# The density of Pb2TeS (R-3m) as a function of biaxial strain in the (11-20) plane

The question here: at what biaxial strain in the (11-20) plane does the density of Pb2TeS (R-3m) reach 8.01 g/cm³, within 0.01 g/cm³? We answer it with PET-OMAD-S calculations in UPET 0.3.1. Calculations can be done at -0.5, 0, +0.5 and +1 % and at no other settings.

Our first calculation is at 0 %, and it gives 8.10 g/cm³.

The current value is too high. From physics, stretching a crystal usually lowers its density, so the search moves on to +0.5 %. The result is 8.05 g/cm³.

A linear estimate from the last two points puts the target near +0.90 %, so we run at +1 %, the closest setting, and get 8.01 g/cm³.

This is within the tolerance, and no further runs are needed.